## Finding the pressure that gives BaAl2SnO6 (P4/mmm) the wanted lattice parameter c

For BaAl2SnO6 (P4/mmm), we search for the pressure that gives a lattice parameter c of 7.29 Å, within 0.01 Å. Each run uses PBEsol in VASP. We pick the answer from 0, 4, 8 and 12 GPa, because those are the only settings we can run.

Starting at 4 GPa, we obtain 7.33 Å.

With the value too high, we turn to 8 GPa, because pressure usually shortens the lattice parameters. This run gives 7.29 Å. That is within the tolerance, so no further runs are needed.